# Finding a crystal with the right Fermi velocity among crystals of space group Pmmm that contain tungsten

Our goal is to find, among 10 crystals of space group Pmmm that contain tungsten, a crystal with a Fermi velocity of 3.4 ×10⁵ m/s, to within 0.1 ×10⁵ m/s. The Fermi velocity is calculated with PBE in VASP 6.6.1, one candidate at a time. Here is the volume per atom for each candidate, known from earlier calculations:

```json
[
  {"candidate": "NiAgW2", "volume per atom (Å³)": 15.052},
  {"candidate": "W2SiGe", "volume per atom (Å³)": 15.275},
  {"candidate": "ZrWSi2", "volume per atom (Å³)": 16.161},
  {"candidate": "CoAgW2", "volume per atom (Å³)": 14.930},
  {"candidate": "NbW2Mo", "volume per atom (Å³)": 16.451},
  {"candidate": "TaRu2W", "volume per atom (Å³)": 15.519},
  {"candidate": "TiAlCoW", "volume per atom (Å³)": 14.192},
  {"candidate": "AlCuRuW", "volume per atom (Å³)": 14.231},
  {"candidate": "NiPdW2", "volume per atom (Å³)": 14.508},
  {"candidate": "HfWSiGe", "volume per atom (Å³)": 16.566}
]
```

To choose the next candidate, we lean on earlier results for crystals of space group Pmmm that contain tungsten, which show that those with a larger volume per atom mostly have a higher Fermi velocity. First up is NiAgW2, with a Fermi velocity of 3.6 ×10⁵ m/s. Too high. CoAgW2, whose volume per atom is 14.930 Å³, is smaller in volume per atom and gives 3.4 ×10⁵ m/s. So this crystal is the one we wanted, and we are done.